Finding a chosen maximum zone-centre phonon frequency without LO shift among crystals that contain tellurium

The aim is to find, among 11 crystals that contain tellurium, a crystal whose maximum zone-centre phonon frequency without LO shift is 353.4 cm⁻¹, to within 20.0 cm⁻¹. Candidates are calculated one after the other using MACE-MPA-0 in MACE. The mean atomic mass of each candidate is already known and listed below.

| candidate | mean atomic mass (u) |
|---|---|
| ScGaIn2Te6 (P-6m2) | 110.99 |
| AgInTe2 (I-42d) | 119.47 |
| KDyTe2 (R-3m) | 114.20 |
| MgSnPbTe3 (P3m1) | 122.17 |
| MgPbTeSe (R3m) | 109.52 |
| ZnTeO4 (Pnma) | 42.83 |
| Zn2CdTe2S (Cm) | 88.40 |
| Mg6CdTe5Se2 (R3m) | 75.30 |
| Ge3Sb2Te3Se3 (C2/m) | 98.28 |
| MoTe3O12 (Pmmm) | 41.92 |
| Mn2ZnCdTe4 (Pm) | 99.76 |

Among crystals that contain tellurium, a higher mean atomic mass has mostly gone with a lower maximum zone-centre phonon frequency without LO shift in earlier results. That is a useful guide for picking the next candidate.

The first crystal calculated is MgPbTeSe. Its maximum zone-centre phonon frequency without LO shift is 189.5 cm⁻¹.

Since the result is below the target, a crystal with a lower mean atomic mass comes next. Zn2CdTe2S, at 88.40 u, gives 260.5 cm⁻¹.

To bring the value up, a crystal with a lower mean atomic mass is needed. ZnTeO4, with a mean atomic mass of 42.83 u, gives 769.3 cm⁻¹.

From a straight line through the last two points, the target corresponds to a mean atomic mass of roughly 80.08 u. Among the remaining crystals, Mg6CdTe5Se2 with 75.30 u comes closest. It gives 283.5 cm⁻¹.

After four runs, the search ends without a match. The results so far and the rule that guided the search point to a mean atomic mass between 42.83 u and 75.30 u, but none of the untried candidates falls in that range. The closest result was that of Mg6CdTe5Se2, at 283.5 cm⁻¹.